The volume per atom of Ni (fcc) depends on the share of Ni replaced by Pd. The aim is a value of 14.3 Å³, within 0.2 Å³. The runs use PBE in SIESTA. Calculations are available only at 0, 25, 50, 75 and 100 %.

The search starts at 100 %. The result is 15.3 Å³. A value that is too high came from the first run. That run used a setting at the end of the range. The remaining candidates all lie on one side. 50 % comes next. The result is 13.2 Å³.

By a straight line through the last two results, the target lies at about 76 %. Of the available settings, 75 % is nearest. It yields 14.4 Å³. The result matches the target of 14.3 Å³ within the tolerance. No further run is needed.

Below, each run appears as one row. The rows follow the order in which the runs were made.

```
share replaced (%),volume per atom (Å³)
100,15.3
50,13.2
75,14.4
```